Finding the biaxial strain in the (001) plane that gives ZnTe (zinc blende) the wanted minimum direct gap

I want to find the biaxial strain in the (001) plane at which ZnTe (zinc blende) has a minimum direct gap of 1.012 eV, to within 0.003 eV. The runs use PW91 in PySCF. All structures had first been relaxed using PBE. The calculations can be set up at -1, -0.5, 0, +0.5 and +1 %, and at no other settings.

The first run, at -0.5 %, gives 1.020 eV. The value is too high, but one point does not show the direction. I try +0.5 % next, which gives 0.964 eV. The results at -0.5 % and +0.5 % bracket the target. A run at 0 %, between the two, gives 1.013 eV. This lies within the tolerance of the target, so the search ends here.